The density of Ta3NbCN3 (Cm) depends on the pressure. We look for the pressure that gives 11.290 g/cm³, within 0.030 g/cm³. For this we run r2SCAN calculations in VASP 6.6.1. Settings in between cannot be run. The allowed settings are 0, 3, 6 and 12 GPa.

The first setting tried is 0 GPa. It yields 10.803 g/cm³. The last result was too low. The next step follows from the fact that pressure raises the density. We therefore try 3 GPa. The run gives 10.935 g/cm³. By a straight line through the last two points, the target lies at about 11.1 GPa. We run at 12 GPa, the nearest setting. This gives 11.308 g/cm³. This result matches 11.290 g/cm³ within the tolerance. So the search is complete.